Let's search 10 crystals of three elements for one whose band gap comes to 2.727 eV, within 0.100 eV, calculating one candidate at a time with LDA+U in VASP. For the structures, we used ones already relaxed with PBE, a separate method from the one used here.

For every candidate, we already know the mean atomic mass, listed here:

| candidate | mean atomic mass (u) |
|---|---|
| LiZrTa (P6_3/mmc) | 93.0 |
| LiErTa (P6_3/mmc) | 118.4 |
| NaCrO2 (C2/m) | 26.7 |
| MgZnTe2 (Pmn2_1) | 86.2 |
| Fe3PO7 (R3m) | 28.2 |
| NiAs2O6 (P-31m) | 33.8 |
| Nd2MnO4 (I4/mmm) | 58.2 |
| W2MoO9 (Cmmm) | 50.6 |
| MnSO4 (Cmcm) | 25.2 |
| SrEu3O4 (Pm-3m) | 75.9 |

We can lean on earlier results here. For crystals of three elements, a higher mean atomic mass mostly comes with a smaller band gap. The first candidate is W2MoO9, and it gives 0.319 eV. The result lies below the target. The next candidate therefore has a lower mean atomic mass, namely MnSO4 at 25.2 u, and gives 3.344 eV. Drawing a straight line through these two points, the target falls near a mean atomic mass of 30.4 u. Closest among the remaining crystals is Fe3PO7 (28.2 u), which gives 1.640 eV. Below the target. Next is NaCrO2, whose mean atomic mass is lower at 26.7 u, giving 2.742 eV. That matches 2.727 eV, so the search ends here after four runs.